### Finding the thickness of a film with (11-20) faces that gives AlInAs2 (P3m1) a target mean nearest-neighbour distance

At what thickness of a film with (11-20) faces does the mean nearest-neighbour distance of AlInAs2 (P3m1) come to 2.492 Å, within 0.001 Å? To find out, we ran PBEsol calculations in VASP at several settings. The settings open to us are 4.1, 8.3, 12.4 and 16.6 Å, and no runs are possible in between.

The search begins at 8.3 Å, where the value is 2.487 Å.

Because the result is too low and the trend is not yet known, a second calculation follows at 12.4 Å, with 2.492 Å. The result is within the tolerance, which completes the search after two runs.